We look for the share of C replaced by Si at which C (diamond) has a volume per atom of 5.34 Å³, within 0.70 Å³, using PBE calculations in CP2K 2026.2. Calculations are available only at the following settings: 0, 25, 62.5, 75 and 100 %.

The first run, at 62.5 %, gives 12.67 Å³.
Since the result is too high and one run cannot tell the direction, a second run follows at 100 %. It gives 20.42 Å³.
The last two runs, joined by a straight line, point to about 27 %. The run at 25 %, the nearest setting, gives 8.08 Å³.
A straight line through the last two runs reaches the target at about 8 %. The nearest available setting is 0 %, which gives 5.72 Å³.
The result is close enough to the target of 5.34 Å³, and the search stops here.